**The mean nearest-neighbour distance we want: a search through crystals of three elements**

I search 12 crystals of three elements for a mean nearest-neighbour distance of 2.0595 Å, within 0.0200 Å. Each candidate gets its own CHGNet 0.3.0 calculation in the chgnet package. The mean atomic mass is known for all candidates, as listed below.

```
candidate         structure  mean atomic mass (u)
ScPtSb         half-Heusler                120.60
Rb2PtC2               P-3m1                 78.01
MgZn2O3                P3m1                 33.84
BaTiO3     cubic perovskite                 46.64
Mg4Zn3O7                R3m                 28.95
Zn2TeSe                 R3m                 84.33
NaMnO2                 C2/m                 27.48
SrCO3                  Pnma                 29.53
AlBP2                    Pm                 24.93
La2NiO4              I4/mmm                 57.22
Zr11VO24               Pmm2                 39.96
WMoO6                 Fm-3m                 46.97
```

For crystals of three elements, earlier results show the mean atomic mass and the mean nearest-neighbour distance mostly rising together. I use this to pick the next candidate.

I start with SrCO3, which gives 1.5587 Å.

The result falls short, so a crystal with a higher mean atomic mass comes next. For Rb2PtC2 (78.01 u) I get 2.1687 Å.

The value is too high. Next is La2NiO4, with a lower mean atomic mass of 57.22 u, and it gives 2.2273 Å.

The result for La2NiO4 moves away from the target, against the rule of thumb, so the mean atomic mass is not all that counts. Since the result lies above the target, I pick Zr11VO24, whose mean atomic mass is lower at 39.96 u. It gives 2.0514 Å.

That is within the tolerance, so this is the crystal the search was for.